The target is a band gap of 4.06 eV for LaGaO3 (Imma), within 0.01 eV. The setting to vary is biaxial strain in the (010) plane. Each run uses r2SCAN+D4 in the unnamed plane-wave code. The settings at which a calculation may be performed are restricted to -0.75, 0, +0.75 and +1.5 %.

Start at 0 %. The result is 4.25 eV.

Too high so far. One point cannot show the trend. The next run is at −0.75 %, and it gives 4.32 eV.

Draw a straight line through the last two results. It meets the target near +2.04 %. The closest setting is +1.5 %, which gives 4.06 eV.

This is within the tolerance. The search ends here.